In this section I try to find which of 10 crystals of space group Cm that contain nitrogen has a density of 11.7 g/cm³ to within 0.3 g/cm³, calculating the density of one candidate after another with PBEsol in VASP 6.6.1.

The mean atomic mass of every candidate is already known and is listed in the table below.

| candidate | mean atomic mass (u) |
|---|---|
| Y3Al2GaIn2N8 | 45.76 |
| ZrHf5Ga2N2 | 115.11 |
| Na2LiSc3N3Cl3 | 28.01 |
| TaW2CN2 | 98.11 |
| YSc4GaN6 | 35.21 |
| YGa2N3 | 45.06 |
| YGa4InN6 | 47.22 |
| In6PN5 | 65.83 |
| GaIn2As2N | 77.20 |
| TiWN | 81.90 |

For crystals of space group Cm that contain nitrogen, earlier results indicate that a higher mean atomic mass usually goes together with a higher density. This helped in deciding which candidate to try. The first calculation was done for Y3Al2GaIn2N8, and the result is 6.4 g/cm³. Since the result is too low, I chose a crystal with a higher mean atomic mass next, namely TiWN (81.90 u), and it gives 11.5 g/cm³. As this falls within the allowed deviation from 11.7 g/cm³, this crystal is the one that was sought, and the search stopped here.